The question is which biaxial strain in the (0001) plane gives TiS2 (P-3m1) a maximum zone-centre phonon frequency without LO shift of 384.17 cm⁻¹, to within 1.00 cm⁻¹, and it is answered by PBE+D3(BJ) calculations in VASP. Here the available settings are 0, +1, +2 and +3 %, and results exist for no others.

Starting at +2 %, the result is 363.96 cm⁻¹. The result falls short of the target, and one run cannot tell us which way to go. A second run at +3 % gives 353.86 cm⁻¹. A straight line through the last two runs reaches the target at about 0.0 %. The nearest available setting is 0 %, which gives 383.49 cm⁻¹. That is close enough to the target, and the search is complete after three runs.